# Selection of a crystal by band gap from crystals that contain mercury

To find which of 13 crystals that contain mercury reaches a band gap of 0.5 eV to within 0.1 eV, candidates were calculated in turn using PBEsol as implemented in VASP 6.6.1.

Earlier calculations give the formation energy for each candidate, as shown below.

```
candidate   structure  formation energy (eV/atom)
Ba2CrHgS4      P4/mmm                      -1.187
ZnHg3          I4/mmm                       0.094
Mg3CdHg4O8         Pm                      -1.210
HgPb2Te2S        P3m1                      -0.163
TiCu2HgS4       I-42m                      -0.610
Ag3Hg3P2         Pmmm                       0.373
MgZn4Hg3S8         Pm                      -0.618
Hg3PIO4         P2_13                      -1.123
Mg2HgO3         P-3m1                      -1.890
ZnHgSeSO8          Pm                      -1.027
MgHg3S4            Pm                      -0.476
Hg2TeS           Ima2                       0.088
CaHgSeO          P3m1                      -1.375
```

In earlier results for crystals that contain mercury, the band gap mostly falls as the formation energy rises, and this relation guided which candidate came next.

A calculation for Ag3Hg3P2, the first candidate, yields 0.0 eV.

As the value is below the target, HgPb2Te2S is chosen next for its lower formation energy of -0.163 eV/atom, and it gives 0.5 eV.

Its result meets the target of 0.5 eV within the tolerance, which identifies it as the crystal sought.